For WO3 (Cmcm), the biaxial strain in the (010) plane is sought at which the density equals 6.781 g/cm³ to within 0.008 g/cm³. Each run uses vdW-DF-cx in SIESTA 5.4.2. Calculations are available only at 0, +0.8, +1.6 and +2.4 %.

The search begins at 0 %, with a result of 6.833 g/cm³.

So far the value is too high. The next setting, +1.6 %, is chosen on the side indicated by the fact that stretching a crystal usually lowers its density, and it gives 6.722 g/cm³.

A straight line through the last two runs reaches the target at about +0.75 %. The nearest available setting is +0.8 %, which gives 6.779 g/cm³.

The result lies within the tolerance, so the search stops here.

Below, the runs described in this section are listed in the order of execution.

| strain (%) | density (g/cm³) |
|---|---|
| 0 | 6.833 |
| 1.6 | 6.722 |
| 0.8 | 6.779 |